## Candidate crystals that contain hydrogen for a prescribed density

We seek a crystal with a density of 1.5 g/cm³, within 0.3 g/cm³, among 11 crystals that contain hydrogen. Each candidate is calculated in turn with PBE, using the unnamed code.

The candidates and their known mean atomic masses are listed below.

\begin{tabular}{lrr}
\hline
candidate & structure & mean atomic mass (u) \\
\hline
Hg3H2 & P-1 & 121 \\
ZrH4 & P-6m2 & 19 \\
Sn3H & Fm-3m & 89 \\
Li2H & Pmmn & 5 \\
ScH & rock salt & 23 \\
CuH8 & P4/mmm & 8 \\
K3TeH & P4/mmm & 49 \\
KTaH6 & P4/mmm & 28 \\
KH4 & Pm-3m & 9 \\
Ta3H8 & Pm-3m & 50 \\
Bi3H8 & P4mm & 58 \\
\hline
\end{tabular}

For crystals that contain hydrogen, those with a higher mean atomic mass have mostly shown a higher density in earlier results. The choice of the next candidate follows this pattern. First, Hg3H2 is examined. Its density is 7.7 g/cm³. The value exceeds the target, so the search moves to a lower mean atomic mass. The next candidate, K3TeH, has 49 u. It yields 1.8 g/cm³. It meets the target of 1.5 g/cm³ within the tolerance. The search ends after two runs.